The aim is to identify, among 11 crystals of space group Pmm2 that contain arsenic, a crystal whose mean nearest-neighbour distance is 2.585 Å to within 0.010 Å. Candidates are calculated one after another with PET-OMAD-S using UPET.

The candidates and their known mean atomic mass are as follows.

| candidate | mean atomic mass (u) |
|---|---|
| Al4SbAs2N | 49 |
| Al2Ga2SbAs3 | 67 |
| AlInSbAs | 85 |
| SrCaAsI | 82 |
| Cu3AsP | 59 |
| Ga2SbAs | 84 |
| Al2In4As3P3 | 69 |
| Ga4SbAs2P | 73 |
| AlGaSbAs | 73 |
| Al3GaAs3P | 51 |
| AlGaAsP | 51 |

Earlier results for crystals of space group Pmm2 that contain arsenic show that those with a higher mean atomic mass mostly have a larger mean nearest-neighbour distance. This guides the choice of the next candidate. The search starts with Al2Ga2SbAs3, which gives 2.483 Å. This result is too low. A crystal with a higher mean atomic mass is therefore next. This is Ga4SbAs2P, with a mean atomic mass of 73 u. It gives 2.428 Å. The result for Ga4SbAs2P moved away from the target, contrary to the rule of thumb. The mean atomic mass therefore does not determine the outcome alone. Since the result is below target, AlInSbAs is chosen for its higher mean atomic mass of 85 u. It gives 2.581 Å. The search therefore ends with this crystal, having required three runs in total.